## A crystal with the wanted mean nearest-neighbour distance among crystals that contain lead

I looked for a mean nearest-neighbour distance of 1.937 Å, within 0.030 Å, among 10 crystals that contain lead. Each candidate was calculated in turn, using PBEsol in GPAW 26.7.0.

Each candidate's mean atomic mass was already available:

| candidate | structure | mean atomic mass (u) |
|---|---|---|
| Si2Pb9C5 | Pm | 124 |
| Rb2PbCl6 | Fm-3m | 66 |
| CsPbI3 | I4/mcm | 144 |
| SrHf2PbO6 | P4/mmm | 75 |
| SrAl3Ge3Pb2H3 | R3 | 67 |
| CaWPb2O6 | Fm-3m | 73 |
| PbSbAsO6 | P-31c | 56 |
| MnCo3Si3Pb | R3 | 65 |
| HfZn2PbO6 | R3 | 61 |
| Si3Ge3Pb2 | Cm | 90 |

Earlier results for crystals that contain lead show that those with a higher mean atomic mass mostly have a larger mean nearest-neighbour distance. I used that to pick the next candidate.

1. The first run was for Rb2PbCl6. It gave a mean nearest-neighbour distance of 2.767 Å.
2. Too high. Next was PbSbAsO6, with a lower mean atomic mass of 56 u. The result was 1.957 Å.

This one fits, so I stopped here.